## The share of Bi replaced by Sb at which Li2AgBi (F-43m) reaches a desired density

At which share of Bi replaced by Sb does the density of Li2AgBi (F-43m) reach 5.953 g/cm³, within 0.070 g/cm³? Calculations with MACE-MPA-0 in MACE 0.3.16 answer this. Only the settings 0, 25, 50, 75 and 100 % are available for calculation.

Starting at 25 %, we get 6.605 g/cm³. That is too high, and one run does not show which way to go, so we try 0 %. It gives 6.906 g/cm³. A linear estimate places the target around 79 %. We take the nearest setting, 75 %, and obtain 5.939 g/cm³. This one is within the tolerance, and the search finishes.